Adjustment of strain along [010] under uniaxial stress to reach a set volume per atom for TaNbAsP (Cm)

Calculations with PBEsol in VASP 6.6.1 were used to find at which strain along [010] under uniaxial stress the volume per atom of TaNbAsP (Cm) came to 16.39 Å³, within 0.01 Å³. At no setting other than -1.5, -0.75, 0, +0.75 and +1.5 % was a run possible.

Starting at 0 %, the calculation returned 16.31 Å³.

The result up to this point was too low. Because stretching a crystal usually gives it more volume, the setting was changed to +1.5 %. This gave 16.39 Å³. The result lay within the tolerance around the target of 16.39 Å³, so no further run was made.